Pressure and the density of YNbO4 (P-4m2)

This section asks one question. What pressure gives YNbO4 (P-4m2) a density of 6.11 g/cm³, within 0.02 g/cm³? Runs with PBE in GPAW 26.7.0 settle it. Only the settings 0, 4, 8 and 12 GPa are available for runs.

The search begins at 12 GPa, with a result of 6.24 g/cm³.

The current result is too high. Because pressure raises the density, the search turned to 8 GPa, which gave 6.12 g/cm³. The result lies within the tolerance. No further runs are needed.